**Selecting a crystal with a target Young's modulus from crystals that contain zirconium**

We searched 9 crystals that contain zirconium for a crystal whose Young's modulus equals 332.6 GPa to within 10.0 GPa, calculating one candidate at a time with PET-OMat-S in UPET 0.3.1.

Earlier calculations had given the formation energy of every candidate. These values are collected in the following table.

| candidate | formation energy (eV/atom) |
|---|---|
| Zr2Nb3N5 (P-6m2) | −1.26 |
| Zr2HfNi3 (Amm2) | −0.49 |
| ZrHfAl2Ni2 (P-62m) | −0.65 |
| ZrHf3N4 (Imm2) | −1.77 |
| ZrHf2Ti2N5 (Cm) | −1.78 |
| Zr2Ta3 (R-3m) | 0.13 |
| ScZr2InN4 (Cmmm) | −1.25 |
| ZrRu (CsCl type) | −0.65 |
| Zr2Co2SbP (R3m) | −0.84 |

Earlier results for crystals that contain zirconium showed that those with a higher formation energy mostly had a lower Young's modulus. This guided the choice of candidates.

The first candidate was Zr2Ta3, for which the Young's modulus came out as 50.2 GPa. Since the value fell short of the target, the next candidate had a lower formation energy. This was Zr2Nb3N5 (−1.26 eV/atom), which gave 416.6 GPa. From the last two results, a straight line indicated a formation energy of about −0.94 eV/atom. Of the crystals not yet calculated, Zr2Co2SbP (−0.84 eV/atom) was closest and gave 204.4 GPa. A linear estimate from the two most recent results put the target near a formation energy of −1.09 eV/atom. The closest remaining candidate was ScZr2InN4, with −1.25 eV/atom, which yielded 281.7 GPa. The search ended without a match. From the results obtained and the rule that guided the search, the formation energy of the wanted crystal was expected to lie between −1.26 eV/atom and −1.25 eV/atom, but none of the untried candidates fell in that range. The closest result was that of ScZr2InN4, at 281.7 GPa.